Calculations with PBEsol in VASP 6.6.1 are used to determine the share of Rh replaced by In at which CuRhO2 (R-3m) attains a density of 6.39 g/cm³, to within 0.04 g/cm³. The search is confined to the settings 0, 33.3, 66.7 and 100 %, since these are the only ones at which a run can be made.

A first calculation at 0 % yields 7.14 g/cm³. The search began at an end of the available settings, where the result proved too high. With every remaining option on the opposite side, the natural next step was 66.7 %, and it produced 6.61 g/cm³. The last two runs, joined by a straight line, suggest that the target is reached at about 94 %. We therefore take 100 %, the nearest setting, and obtain 6.38 g/cm³. The result falls within the tolerance of the target, and the search is complete after three runs.

All of these calculations are gathered in the table that follows, in the order in which they were performed.

| share replaced (%) | density (g/cm³) |
|---|---|
| 0 | 7.14 |
| 66.7 | 6.61 |
| 100 | 6.38 |